Among 12 crystals that contain zirconium, I looked for one with an effective electron mass of 0.313 mₑ, give or take 0.040 mₑ. Each candidate was calculated separately with PBE in VASP 6.6.1.

For each candidate, the band gap is already available from earlier calculations:

| candidate | band gap (eV) |
|---|---|
| ZrHfO4 (P2_12_12) | 4.32 |
| La4Zr3O12 (R-3) | 3.99 |
| Sr2ZrHfO6 (Pmm2) | 3.51 |
| ZrTiPb2O6 (Imm2) | 2.44 |
| Lu4ZrSe4O4 (C2/m) | 0.67 |
| ZrGeO3 (Amm2) | 2.52 |
| Sr2ZrHfO6 (C2/m) | 3.75 |
| ZrZnCu2S4 (I-4) | 1.08 |
| Zr3Si3N8 (Imm2) | 0.97 |
| RbLaZr2O6 (P4/mmm) | 2.97 |
| Zr2SO3 (Pmm2) | 1.84 |
| Zr2HfSnO8 (Pmm2) | 2.43 |

What helps here is that, in earlier results for crystals that contain zirconium, a larger band gap has mostly come with a larger effective electron mass. So the band gap can guide which one to check.

1. I started with Zr3Si3N8, which gives 0.512 mₑ.
2. That's above the target. Next is Lu4ZrSe4O4, whose band gap is smaller at 0.67 eV, and it gives 0.301 mₑ.

It's within the tolerance, so this is the one. Total: two runs.